The lattice parameter c of AlIn2Sb2As (P3m1) is to be brought to 10.5766 Å, within 0.0200 Å, by adjusting the pressure. Each run is a PBEsol calculation in VASP 6.6.1. Only the settings 0, 2, 4 and 6 GPa may be used for the runs.

The search begins at 0 GPa, which gives 10.8080 Å. The search has so far produced a value that is too high. Because pressure usually shortens the lattice parameters, it proceeds to 4 GPa, where the result is 10.5649 Å. That result lies within the tolerance, and the search is complete. Exactly 10.5766 Å would correspond, on interpolation between the runs, to about 3.81 GPa.